Which of 9 crystals of space group I4/m has a mean nearest-neighbour distance of 2.7292 Å? A deviation of up to 0.0200 Å is accepted. The mean nearest-neighbour distance is computed with LDA in SIESTA, for one crystal after another.

The table below gives the known mean atomic mass of each candidate.

```
candidate,mean atomic mass (u)
Sr2HfSnO6,57
Hf5CN4,96
Ca2VBiO6,44
Ti5CN4,31
Sr2TiSnO6,44
Zr5CN4,52
Pt4Mo,175
Cu4Mo,70
Ba2CaMoO6,51
```

The choice of candidates is guided by earlier results for crystals of space group I4/m. In these, the mean nearest-neighbour distance is mostly larger when the mean atomic mass is higher. The search begins with Ti5CN4, which gives a mean nearest-neighbour distance of 2.0877 Å. This result is too low. The next candidate therefore has a higher mean atomic mass. It is Pt4Mo, with a mean atomic mass of 175 u. Its result is 2.7178 Å. The sought crystal has been found. No further candidates are checked.